# Finding the biaxial strain in the (001) plane that gives InP (zinc blende) a chosen mean nearest-neighbour distance

For InP (zinc blende), the question is which biaxial strain in the (001) plane gives a mean nearest-neighbour distance of 2.5886 Å within 0.0010 Å. It is answered with PET-OMat-S calculations, run in UPET 0.3.1. Calculations can be run only at the settings -1, 0, +1 and +2 %, so the answer has to be taken from among these values.

The search starts at 0 %, with a result of 2.5803 Å. Here the value is too low, and stretching a crystal usually moves its atoms apart. This points to +2 % as the next setting, which yields 2.5967 Å. A straight line through the last two runs reaches the target at about +1.0 %. The nearest available setting is +1 %, which gives 2.5883 Å. At +1 %, the value of 2.5883 Å meets the target of 2.5886 Å, after three runs.